For LaZn (CsCl type), the pressure that gives a Poisson's ratio of 0.302, within 0.002, is sought with PBEsol calculations in VASP 6.6.1. The search is limited to runs at 0, 2, 4 and 6 GPa.

The search starts at 0 GPa and gets 0.284. The first run used the extreme setting and gave a value that is too low, so only settings on one side remain. The next is 4 GPa, which gives 0.318.

On a straight line through the last two points, the target lies at about 2.1 GPa. A run at the nearest setting, 2 GPa, gives 0.302. The result lies within tolerance, and the search is complete after three runs.